**Selecting from crystals that contain manganese by density**

One candidate at a time, the density of 10 crystals that contain manganese is calculated with PET-OMat-S in UPET until one lies within 0.3 g/cm³ of 12.2 g/cm³. The table below lists the mean atomic mass, already known, for each candidate.

| candidate | structure | mean atomic mass (u) |
|---|---|---|
| MnAu | CsCl type | 126 |
| CaMnBi2 | P4/nmm | 128 |
| MnWMoB2 | Cmmm | 71 |
| MnTe | zinc blende | 91 |
| Li2MnFeO4 | I-4m2 | 24 |
| ZrMnNi2 | Amm2 | 66 |
| Sr2VMnO6 | P4/mmm | 38 |
| MnFeNi4Pt2 | Pmm2 | 92 |
| MnGaPtRu | F-43m | 105 |
| MnAlRu2 | Heusler | 71 |

Guiding the choice is a trend seen in earlier results for crystals that contain manganese, where a higher mean atomic mass mostly goes with a higher density.

The search opens with MnAlRu2, which gives 8.9 g/cm³. This is too low, so a crystal with a higher mean atomic mass is next: MnGaPtRu, with 105 u. It gives 12.3 g/cm³. This crystal is the one the search was looking for, found after two runs.